The aim here is to find the pressure at which the change in volume per atom of Cu2SeS (P-6m2) equals -3.3 % to within 0.4 %. The calculations use WC as implemented in SIESTA 5.4.2. Calculations are available only at 3, 6, 9 and 12 GPa.

At 6 GPa, the starting point, the value is -6.2 %. The result lies below the target. To find out which way to move, a second run is made at 9 GPa, giving -8.6 %. A straight line through the previous two results crosses the target at about 2.4 GPa. Taking the nearest available setting, 3 GPa, yields -3.4 %. This satisfies the tolerance around the target -3.3 %, and the search concludes after three runs.